The aim is to find the pressure at which ThAu2 (P6/mmm) has a Fermi velocity of 4.990 ×10⁵ m/s (tolerance 0.007 ×10⁵ m/s). Calculations were run with PBEsol in the unnamed plane-wave code. The available settings are limited to 0, 1.5, 3, 4.5 and 6 GPa.

At 3 GPa, the starting point, the result is 5.029 ×10⁵ m/s. Too high so far. To establish the direction, a second point is taken at 4.5 GPa, which yields 5.063 ×10⁵ m/s. The last two runs, joined by a straight line, point to about 1.3 GPa. Taking the nearest available setting, 1.5 GPa, gives 4.991 ×10⁵ m/s. The value is accepted, being within the tolerance, and the search ends.